We search 10 crystals of space group Pm that contain sulfur for a minimum direct gap of 1.765 eV, within 0.080 eV, using HSE06@PBE calculations in GPAW 26.7.0, one candidate after another. Before these calculations, the structures had been relaxed with another method, PBE.

Below, the known mean atomic mass of each candidate is listed:

| candidate | mean atomic mass (u) |
|---|---|
| Ge3PbTe2SeS | 99 |
| MgZn3SeS3 | 49 |
| Cd8Te3Se2S3 | 96 |
| MgCd3SeS3 | 67 |
| Ge3SnTe2SeS | 88 |
| ZnCd3Se2S2 | 78 |
| Mg3Zn5S8 | 41 |
| MgHg3SeS3 | 100 |
| Zn8Te3Se2S3 | 72 |
| Al4Te2SeS | 59 |

Earlier results for crystals of space group Pm that contain sulfur show that those with a higher mean atomic mass mostly have a smaller minimum direct gap, and this guides the choice.

First, MgZn3SeS3 is calculated, giving 2.944 eV. With the value above the target, ZnCd3Se2S2 is chosen for its higher mean atomic mass of 78 u. It yields 1.450 eV. From a linear estimate based on the last two results, the target lies near a mean atomic mass of 72 u. We take Zn8Te3Se2S3 (72 u) and get 1.711 eV. Here the search ends, since this is the crystal we wanted.